Search over pressure for a target volume per atom in GaInTe2 (I222)

For GaInTe2 (I222), we vary the pressure until the volume per atom matches 27.97 Å³ within 0.20 Å³. All runs use r2SCAN in VASP. The available settings are limited to 0, 1, 2, 3 and 4 GPa.

The first run, at 0 GPa, gives 31.00 Å³. The current value is too high. Since pressure lowers the volume per atom, the next run uses 2 GPa and gives 28.87 Å³. A linear estimate from the last two runs places the target near 2.8 GPa. We run the closest available setting, 3 GPa, and obtain 28.06 Å³. The search therefore ends after three runs, since the result falls within the tolerance.